This memo sets out a search for the biaxial strain in the (010) plane giving MgGeN2 (P2_1/c) a volume per atom of 12.339 Å³ within 0.020 Å³, using PBEsol calculations in GPAW. Runs are limited to -2, -1, 0, +1 and +2 %, and no intermediate settings are available.

We began at 0 %, which gives 12.499 Å³. It is known that stretching a crystal usually gives it more volume. As the present value is too high, the next run uses -1 %, which returns 12.382 Å³. Moving the right way, but not far enough: the search continued to -2 %, giving 12.268 Å³. The search ends without a match. Settings -2 % and -1 % are adjacent and bracket the target of 12.339 Å³, yet both fall outside tolerance. -1 % comes closest with 12.382 Å³, and linear interpolation places the target at roughly -1.4 %.